Out of 12 crystals that contain tungsten, which one has a maximum zone-centre phonon frequency without LO shift of 402.19 cm⁻¹, to within 7.00 cm⁻¹? I calculated the candidates one by one with PBE+D3(BJ) in the unnamed plane-wave code. For each candidate we already have the bulk modulus from earlier calculations:

| candidate | bulk modulus (GPa) |
|---|---|
| WMoO4 (Cm) | 104.72 |
| W2TeSe3 (P-3m1) | 55.66 |
| WMo3S8 (Cm) | 62.31 |
| WMo3S8 (P-6m2) | 62.39 |
| W2Mo2TeSe7 (P3m1) | 55.72 |
| WPI (P6_3mc) | 76.42 |
| WMoSe2S2 (Pm) | 60.73 |
| TaWS4 (Cm) | 61.73 |
| ReW3Se8 (P-6m2) | 51.22 |
| WMoSe4 (P-6m2) | 56.47 |
| NbWTe2S2 (P3m1) | 50.85 |
| TaNbW2Se4S4 (P-6m2) | 58.06 |

Among crystals that contain tungsten, the earlier results show a trend: a higher bulk modulus mostly comes with a higher maximum zone-centre phonon frequency without LO shift. This tells us where to look.

Starting with WMo3S8 (Cm), the calculated maximum zone-centre phonon frequency without LO shift is 467.53 cm⁻¹.

That is too high, so the next candidate should have a lower bulk modulus: W2TeSe3, with 55.66 GPa. It gives 300.17 cm⁻¹.

From a straight line through the two most recent results, the target should sit at a bulk modulus of about 59.71 GPa. The best match left is WMoSe2S2 at 60.73 GPa, giving 426.29 cm⁻¹.

A linear estimate based on the last two results points to a bulk modulus of around 59.76 GPa. I took TaNbW2Se4S4, whose bulk modulus of 58.06 GPa is closest, and got 400.88 cm⁻¹.

This crystal matches the target within tolerance, which ends the search.